At what biaxial strain in the (001) plane does the density of Ta2AsP (Imm2) reach 12.28 g/cm³, to within 0.02 g/cm³? This question is addressed here by calculations with PBEsol in VASP. The set of settings at which calculations were possible is limited to -3, -2, -1 and 0 %.

The search begins at -1 %, where the value obtained is 12.06 g/cm³.

The search has so far produced a value that is too low. As stretching a crystal usually lowers its density, the next run is made at -3 %, which returns 12.29 g/cm³.

The search is thus complete after two runs: -3 % gives 12.29 g/cm³, which is within the tolerance.